**Finding the share of Al replaced by In at which Al3GaO6 (Pm) reaches a given lattice parameter c**

In this exercise we look for the share of Al replaced by In at which Al3GaO6 (Pm) has a lattice parameter c of 6.1388 Å, within 0.0200 Å. The calculations are done with PBEsol in VASP 6.6.1. In this exercise the calculations can be carried out only at the settings 0, 33.3, 66.7 and 100 %, so the answer must be chosen from among these values.

The first run, at 66.7 %, gives 6.3821 Å. The value is above the target. Since one run alone does not show the direction, we try 100 % next and obtain 6.5120 Å.

A straight line through the last two runs reaches the target at about 4 %. The nearest available setting is 0 %, and it gives 6.1024 Å. Since the target falls between the values at 0 % and 66.7 %, we try 33.3 %, a setting in between, and obtain 6.1788 Å. The target of 6.1388 Å falls between the results for 0 % and 33.3 %, two neighbouring settings, and neither of these results lies within the tolerance. The nearer is 0 %, at 6.1024 Å. If the result changed linearly between the two settings, the target would be reached at about 16 %.

The runs discussed so far are gathered here, listed in the order in which they were performed.

```
share replaced (%)   c (Å)
66.7                6.3821
100                 6.5120
0                   6.1024
33.3                6.1788
```